## Adjusting strain along [1-100] under uniaxial stress to reach a target volume per atom in GaInCu2O4 (P-3m1)

At which strain along [1-100] under uniaxial stress does GaInCu2O4 (P-3m1) have a volume per atom of 12.34 Å³, to within 0.01 Å³? Calculations with PBEsol in Quantum ESPRESSO are used to answer this. Runs are possible only at the following settings: -2.4, -1.2, 0, +1.2 and +2.4 %.

Starting at 0 %, the calculation gives 12.20 Å³.

The value so far is too low. Because stretching a crystal usually gives it more volume, the next run uses +2.4 %, which gives 12.34 Å³. That is close enough to 12.34 Å³, and the search stops after two runs.